The target is a strain normal to the plane of 0.383 % for AlB3N4 (P3m1), with a tolerance of 0.070 %. The setting to be varied is the biaxial strain in the (11-20) plane. All runs use PBE in GPAW. Calculations are available only at the following settings: -2, -1, +1 and +2 %.

The first run, at +1 %, gives -0.348 %. The current value is too low. We recall that a crystal that is stretched in a plane usually gets thinner across it. This points to -1 % as the next setting, and the calculation gives 0.380 %. The target of 0.383 % is thus met. The search required two runs.